The question was which of 15 films with (110) faces came to a surface energy of 2.03 J/m², within 0.08 J/m². Candidates were calculated one after the other with PBEsol in GPAW 26.7.0.

Earlier calculations had given the mean nearest-neighbour distance for every candidate. These values are listed below.

| candidate | crystal structure | film | mean nearest-neighbour distance (Å) |
|---|---|---|---|
| MgSc2Al(110) | Heusler | 4.9 Å | 2.927 |
| TiFeSb(110) | half-Heusler | 8.3 Å | 2.416 |
| HfNiSi(110) | half-Heusler | 6.1 Å | 2.392 |
| CrAlCo2(110) | Heusler | 4.0 Å | 2.284 |
| CoCu3(110) | P4/mmm | 3.5 Å | 2.390 |
| ZrSiGe(110) | F222 | 8.9 Å | 2.628 |
| Li2S(110) | antifluorite | 6.1 Å | 2.406 |
| Fe3Co2Ni(110) | P4/mmm | 8.0 Å | 2.382 |
| AlCoCu(110) | half-Heusler | 9.7 Å | 2.336 |
| Sn(110) | I4_1/amd | 8.2 Å | 2.967 |
| InAu(110) | P4/mmm | 13.0 Å | 2.922 |
| PtRu(110) | P4/mmm | 5.7 Å | 2.649 |
| Mn2CdSi(110) | P4/mmm | 3.9 Å | 2.521 |
| ZrGeTe4(110) | Cmc2_1 | 7.7 Å | 2.711 |
| AgSn2(110) | I4/mmm | 11.4 Å | 2.888 |

Earlier results for films with (110) faces showed that those with a larger mean nearest-neighbour distance mostly had a lower surface energy. This guided the choice of candidates. The first crystal calculated was Mn2CdSi(110), with a result of 1.55 J/m². Result too low. Moved to a smaller mean nearest-neighbour distance with Fe3Co2Ni(110) (2.382 Å): 2.37 J/m². The last two results, joined by a straight line, placed the target near a mean nearest-neighbour distance of 2.440 Å. The nearest candidate left, TiFeSb(110) at 2.416 Å, was run next and gave 1.69 J/m². Since the value was too low, the next candidate needed a smaller mean nearest-neighbour distance. CoCu3(110), at 2.390 Å, was run and gave 1.96 J/m². Its result lay within the tolerance, so this was the crystal looked for. The search ended after four runs.